SiC (P3m1), mean nearest-neighbour distance. Want 1.857 Å, within 0.002 Å. Will scan biaxial strain in the (10-10) plane. PET-MAD-S 1.6 calculations in UPET. The available settings are -2.4, -1.2, 0, +1.2 and +2.4 %. Nothing in between can be run.

Initial setting 0 %. Got 1.886 Å. -1.2 % is next, because stretching a crystal usually moves its atoms apart and the value so far is too high. It gives 1.872 Å. By a straight line through the last two points, the target lies at about -2.5 %. The run at -2.4 %, the closest setting available, gives 1.856 Å. This is within the tolerance of the target. The search ends.